Runs with PBEsol in VASP are used to determine the strain along [010] under uniaxial stress at which Ba2CuO3 (Immm) has a density of 6.508 g/cm³, within 0.006 g/cm³. Runs can be carried out at -2.4, -1.2, 0, +1.2 and +2.4 %, and nowhere in between.

At 0 %, the first calculation gives 6.455 g/cm³. At this stage the result is too low. It is known that stretching a crystal usually lowers its density, so the search moved to -1.2 %, which gave 6.489 g/cm³.

On a linear estimate from the two latest runs, the target lies near -1.9 %. The nearest setting is -2.4 %, giving 6.521 g/cm³. No setting meets the tolerance. The target of 6.508 g/cm³ lies between the results for the neighbouring settings -2.4 % and -1.2 %, but neither is close enough. The nearer is -2.4 %, with 6.521 g/cm³, and a straight line between the two results reaches the target at about -1.9 %.